Thickness of a film with (001) faces required for a given mean nearest-neighbour distance in SrCaSi (Pnma)

The thickness of a film with (001) faces at which SrCaSi (Pnma) attains a mean nearest-neighbour distance of 3.007 Å, within 0.005 Å, is sought through calculations with PBEsol in VASP 6.6.1. Values exist only at 4.5, 9, 13.5 and 18 Å, with no intermediate settings.

Run one, at 13.5 Å, gives 3.032 Å.

As the value is too high and the trend unknown, a second run at 18 Å yields 3.044 Å.

That step moved away from the target, so the search turns to 9 Å, with 3.008 Å.

As this lies within the tolerance, no further runs are needed. The search took three runs.